## Which of the crystals of space group P-6m2 has the wanted density of states near the Fermi level

Among 9 crystals of space group P-6m2, I searched for a density of states near the Fermi level of 0.422 states/eV per atom within 0.010 states/eV per atom, running WC in GPAW for one candidate at a time. The input structures are r2SCAN-relaxed. The mean atomic mass of each candidate is already known:

```
candidate,mean atomic mass (u)
NbCu6Mo,71.3
Ga2CdSnO6,46.7
NbPt6Mo,169.9
Sc2TlP3,64.5
Zn3AlAs2P,57.7
Zn3GaAs2P,63.8
SrAlSi,47.6
Zn3TlAs2P,83.0
Zn3InAs2P,70.3
```

The choice is guided by earlier results for crystals of space group P-6m2, where a higher mean atomic mass mostly came with a higher density of states near the Fermi level.

The first run, for Ga2CdSnO6, gives 0.102 states/eV per atom. Too low, so next a crystal with a higher mean atomic mass: Zn3TlAs2P (83.0 u), which gives 0.466 states/eV per atom. A linear estimate through the last two runs gives about 78.6 u in mean atomic mass. The closest candidate not yet run is NbCu6Mo, at 71.3 u. It gives 0.893 states/eV per atom. For NbCu6Mo the value moved away from the target. The tendency with mean atomic mass does not hold here. Since the value is too high, a lower mean atomic mass is needed. SrAlSi, with 47.6 u, gives 0.427 states/eV per atom. This crystal meets the target within the tolerance. Total: four runs.